A value of the biaxial strain in the (001) plane is sought for which Ti6AlNi (Pm-3) has a density of 4.87 g/cm³, within 0.01 g/cm³. The density is calculated with r2SCAN using the unnamed code. Runs are limited to the following settings: -1, -0.5, 0, +0.5 and +1 %.

The search is begun at 0 %, where 4.93 g/cm³ is found. A value that is too high has been obtained up to this point. Given that stretching a crystal usually lowers its density, the next run is made at +1 %. The result is 4.87 g/cm³. Agreement with the target within the tolerance is reached, and the search is closed, two runs having been made.